The target is a density of 6.626 g/cm³ for ZrO2 (fluorite), with a tolerance of 0.010 g/cm³. We vary the pressure and compute each setting with PBEsol in GPAW. Runs are possible only at 0, 3, 6, 9 and 12 GPa, and the search therefore stays within this set.

We start at 6 GPa and obtain 6.486 g/cm³. The current value is too low. Since pressure raises the density, the search moves to 9 GPa, which gives 6.554 g/cm³.

From a linear estimate through the last two points, the target lies at about 12.2 GPa. At the nearest setting, 12 GPa, we find 6.620 g/cm³. This is close enough to the target of 6.626 g/cm³, and the protocol ends after three runs.